The question here is at which biaxial strain in the (001) plane the band gap of Cs2CdFeC6N6 (Fm-3m) reaches 4.20 eV, within 0.02 eV. We answer it with PBE calculations in GPAW. Only a fixed set of settings is available for runs, namely -2.4, -1.2, 0, +1.2 and +2.4 %.

The first run, at 0 %, gives 4.08 eV. The value is too low, but one run does not show the direction. We try +1.2 % next and get 3.96 eV. The last two runs, joined by a straight line, point to about -1.2 %. So we take -1.2 %, the closest available setting, which gives 4.16 eV. The step helped but did not get us there, so we push on to -2.4 %, which gives 4.21 eV. This is close enough to the target of 4.20 eV, which ends the search after four runs. For reference, interpolation between the runs gives about -2.16 % for exactly 4.20 eV.